### Which share of Ge replaced by Al gives Hf2Ge (I4/mcm) the lattice parameter a I wanted

Here the goal is a lattice parameter a of 6.644 Å for Hf2Ge (I4/mcm), to within 0.007 Å, by adjusting the share of Ge replaced by Al. I did the calculations with PET-OMat-S in UPET. The only settings I can do runs at are 0, 25, 50, 75 and 100 %.

I started at 50 % and got 6.691 Å. This is above the target, but one run isn't enough to know where to go, so the second run was at 25 %, giving 6.659 Å.

The last step helped but wasn't enough, so I went further to 0 %, which comes out at 6.624 Å. Between the neighbouring settings 0 % and 25 %, the result crosses 6.644 Å, yet both miss the tolerance. The best I have is 25 %, at 6.659 Å. If you draw a straight line between the two, it reaches 6.644 Å at about 14 %.